The exercise asked at which thickness of a film with (11-20) faces the mean nearest-neighbour distance of Al2AsP (R3m) reached 2.3787 Å, within 0.0020 Å. Calculations with MACE-MPA-0 in MACE were used to answer it. Calculations were limited to the settings 3.9, 7.9, 11.8 and 15.8 Å.

We began at 11.8 Å and obtained 2.3719 Å. As the first value was too low and its trend unknown, a second run was made at 7.9 Å, which gave 2.3621 Å. The last step went the wrong way, so the next run was made on the other side, at 15.8 Å. It gave 2.3784 Å. This fell within the tolerance, so the search was complete after three runs.